This entry looks for a longitudinal speed of sound of 4.429 km/s, to within 0.200 km/s, among 14 crystals of space group P-4m2, calculating one candidate at a time with MACE-MPA-0+D3(BJ) in MACE. The mean atomic mass of each candidate is already known and is listed below.

```
candidate,mean atomic mass (u)
AlTlSb2,118.72
InAlSb2,96.33
Hf4Ti2SiGeO16,48.60
Al2GaInN4,36.82
GaAlSb2,85.06
Al3BP2N2,22.71
LiInSe2,69.93
GaAlAs2,61.64
Al2GaInP4,45.30
GaIn3Sb2As2,100.94
GaIn3As2P2,78.25
GaInSb2,107.02
GaInAs2,83.60
GaAlP2,39.66
```

For crystals of space group P-4m2, past results show a higher mean atomic mass usually together with a lower longitudinal speed of sound. Candidates are picked accordingly.

A first calculation on GaInAs2 returns 4.152 km/s.

Since this falls short, a candidate with a lower mean atomic mass is chosen: GaIn3As2P2 (78.25 u), which returns 4.472 km/s.

That matches the target within tolerance, and the search ends with this crystal.